Which of 13 crystals of space group C2/m that contain nitrogen has a mean nearest-neighbour distance of 2.137 Å (tolerance 0.006 Å)? Candidates are evaluated sequentially with PBEsol in VASP.

The mean atomic mass of each candidate is known beforehand and listed below.

| candidate | mean atomic mass (u) |
|---|---|
| HfNb4N5 | 62.01 |
| Hf2Ti3N5 | 57.06 |
| HfGeN2 | 69.78 |
| YAl2GaN4 | 33.58 |
| Sc3AlN4 | 27.23 |
| YScAlN3 | 33.81 |
| Ga5InN6 | 45.62 |
| Y2C3N6 | 27.08 |
| HfWN2 | 97.59 |
| Hf7NbN8 | 90.90 |
| Sc3Al2N5 | 25.89 |
| ScIn2BN4 | 42.68 |
| Hf3Ti4N7 | 58.93 |

Candidates are ordered using a trend found earlier for crystals of space group C2/m that contain nitrogen, in which a higher mean atomic mass mostly goes with a larger mean nearest-neighbour distance.

Initial candidate: ScIn2BN4, with 2.048 Å. The value falls short of the target. Hf2Ti3N5, whose mean atomic mass is higher at 57.06 u, is calculated next. It gives 2.128 Å. From a linear fit to the last two results, the target corresponds to a mean atomic mass near 58.68 u. Hf3Ti4N7, at 58.93 u, is calculated next: 2.138 Å. This crystal meets the criterion. The search ends after three runs.